Looking through crystals that contain carbon for a target value of Debye temperature

Question: which of 9 crystals that contain carbon has a Debye temperature of 491 K, within 10 K? The Debye temperature is calculated for one candidate at a time, with PET-OMAD-S in UPET 0.3.1.

Already available for all candidates is the mean atomic mass:

| candidate | structure | mean atomic mass (u) |
|---|---|---|
| W6C5 | C2/m | 106 |
| ZrTiC2 | C2/m | 41 |
| ZrMoCN | R3m | 53 |
| ZrHf2C3 | Immm | 81 |
| Ti6C5 | C2/m | 32 |
| Ti3Mo3C5 | Cm | 45 |
| Ta3W3C5 | Cm | 105 |
| Ti2VCN2 | Imm2 | 31 |
| Si2C | Cm | 23 |

Earlier results for crystals that contain carbon show that those with a higher mean atomic mass mostly have a lower Debye temperature. This guides the choice. First candidate: ZrMoCN, with a Debye temperature of 632 K. Since the value is too high, a crystal with a higher mean atomic mass is chosen next. This is ZrHf2C3, with 81 u, and it gives 533 K. To bring the value down, Ta3W3C5 is chosen (mean atomic mass 105 u, higher). Result: 494 K. It meets the target of 491 K. This is the crystal sought.